The goal is a minimum direct gap of 0.321 eV, within 0.080 eV. We test 8 crystals of three elements one by one, using rVV10 in the unnamed code.

The table lists the volume per atom of each candidate, taken from earlier calculations.

| candidate | volume per atom (Å³) |
|---|---|
| Mo3Te5Se (R3) | 26.06 |
| W2MoTe6 (P3m1) | 26.74 |
| Bi4Sb2Te9 (C2/m) | 35.66 |
| ScB2N3 (Fmm2) | 10.23 |
| SiPS3 (Pc) | 23.25 |
| Ga2BrN (P-6m2) | 21.85 |
| H8C13O (P2/c) | 9.33 |
| ZnSnO2 (P4mm) | 17.39 |

Among crystals of three elements, those with a larger volume per atom mostly have a smaller minimum direct gap, according to earlier results. The search uses this trend.

1. A first calculation, for Ga2BrN, gives 0.683 eV.
2. This is too high, so a crystal with a larger volume per atom is next: Mo3Te5Se, with 26.06 Å³. It gives 0.320 eV.

This crystal matches the target of 0.321 eV. No further candidates are needed.